We searched 10 crystals that contain oxygen for a volume per atom of 11.30 Å³ within 0.20 Å³, calculating one candidate at a time with PBE in SIESTA.

Known values of the mean atomic mass for the candidates:

```json
[
  {"candidate": "ScFeO3 (R3c)", "mean atomic mass (u)": 29.76},
  {"candidate": "GeSn3O8 (P2)", "mean atomic mass (u)": 46.40},
  {"candidate": "Nb2O5 (C2/m)", "mean atomic mass (u)": 37.97},
  {"candidate": "Li5SbO5 (C2/m)", "mean atomic mass (u)": 21.50},
  {"candidate": "HfTiNbVO8 (Cm)", "mean atomic mass (u)": 41.52},
  {"candidate": "AlCuO2 (P3m1)", "mean atomic mass (u)": 30.63},
  {"candidate": "Ca2ZrTiO6 (Fm-3m)", "mean atomic mass (u)": 31.52},
  {"candidate": "LaCuSbO (P4/nmm)", "mean atomic mass (u)": 85.05},
  {"candidate": "NaInO2 (P6_3/mmc)", "mean atomic mass (u)": 42.45},
  {"candidate": "MgZnRh4O8 (F-43m)", "mean atomic mass (u)": 44.95}
]
```

The choice is guided by earlier results for crystals that contain oxygen: where the mean atomic mass is higher, the volume per atom is mostly larger. We start with MgZnRh4O8, which gives 11.54 Å³. Above the target, hence NaInO2 next, whose mean atomic mass of 42.45 u is lower. Result: 16.10 Å³. The result for NaInO2 moved away from the target, against the rule of thumb, so the mean atomic mass is not all that counts. The search continues. Since the value is too high, we pick Li5SbO5 with its lower mean atomic mass (21.50 u) and obtain 10.28 Å³. A linear estimate from the last two results points to a mean atomic mass near 25.17 u, so we take ScFeO3 (29.76 u), the nearest remaining, and get 11.29 Å³. The result is within tolerance, so this is the crystal sought, and the search ends after four runs.